Question: at which strain along [110] under uniaxial stress does the band gap of ZrO2 (P4_2/nmc) reach 3.86 eV, within 0.01 eV? Calculations with PBE in FLEUR MaX-R8.1 answer it. The geometries are those relaxed beforehand with PBEsol. Runs are possible only at 0, +1, +2 and +3 %.

Starting at +1 %, the calculation returns 3.96 eV.
That is too high. One run does not show which way to go, so a second run follows at +3 %. It gives 3.76 eV.
A straight line through the last two results puts the target at roughly +2.0 %. At +2 %, the nearest setting available, the value is 3.86 eV.
That is within the tolerance. The search ends after three runs.